At which pressure does the minimum direct gap of LiC (Immm) come to 3.48 eV, within 0.02 eV? This is determined here with r2SCAN calculations carried out in VASP 6.6.1. Runs can be carried out only at 0, 2, 4 and 8 GPa, so the answer has to be found among these settings.

At 0 GPa, the first run gives a value of 3.96 eV. With the first run at an extreme setting and its value too high, all remaining choices lay on one side. Of these, 2 GPa was taken next. Its result was 3.82 eV.

A straight line through the last two results reaches the target at about 6.9 GPa. The nearest available setting is 8 GPa, which gives 3.47 eV. This is close enough to the target to end the search, which took three runs in total.